The pressure at which MgSnO2 (P4mm) reaches a chosen band gap

The question is which pressure gives MgSnO2 (P4mm) a band gap of 1.193 eV, to within 0.030 eV, and it is answered by LDA calculations in VASP. Calculations are available only at 0, 1, 2 and 4 GPa, so the answer has to be chosen from among these settings.

At 0 GPa, the first run gives a value of 1.389 eV. We started at one end of the available settings, and the value there is too high. Only the settings on the opposite side can help, so the next run uses 2 GPa and yields 1.083 eV. Drawing a straight line through the last two results, we expect the target near 1.3 GPa. We therefore run at 1 GPa, the closest available setting, and obtain 1.209 eV. This meets the target of 1.193 eV within the tolerance, which ends the search.

The following table gathers the runs from the steps above, kept in the sequence in which they were made.

| pressure (GPa) | band gap (eV) |
|---|---|
| 0 | 1.389 |
| 2 | 1.083 |
| 1 | 1.209 |